A survey of crystals that contain sulfur in search of a wanted minimum direct gap

Which of 10 crystals that contain sulfur has a minimum direct gap of 1.33 eV, within 0.08 eV? We answer this by calculating candidates one by one with PBE in GPAW 26.7.0.

The candidates and their known mean atomic mass are these:

| candidate | structure | mean atomic mass (u) |
|---|---|---|
| PbS | P6_3mc | 119.63 |
| Cd4Se3S | Cm | 89.83 |
| Hg4GeS6 | Cc | 97.03 |
| Rb2Al2SO3 | R-3m | 38.12 |
| GeS2 | I-42d | 45.58 |
| AlGaIn2S6 | Cm | 51.87 |
| MgPb2S3 | P-3m1 | 89.15 |
| Zn4Te2SeS | Cm | 78.47 |
| Cd2SeS | C2/m | 83.96 |
| Zn3Cd3Se2S4 | P3m1 | 68.30 |

The choice is guided by a trend seen in earlier results for crystals that contain sulfur: a higher mean atomic mass mostly comes with a smaller minimum direct gap. The search opens with Cd4Se3S, whose minimum direct gap is 0.61 eV. The value lies below the target, so the next candidate should have a lower mean atomic mass. We choose Zn3Cd3Se2S4 (68.30 u) and obtain 0.67 eV. The result is too low. Following the rule of thumb, we pick GeS2, which has a lower mean atomic mass of 45.58 u, and obtain 2.56 eV. A linear estimate from the last two results suggests a mean atomic mass near 60.37 u. The closest remaining candidate is AlGaIn2S6, at 51.87 u, which yields 1.28 eV. This crystal is the one we were looking for, found after four runs.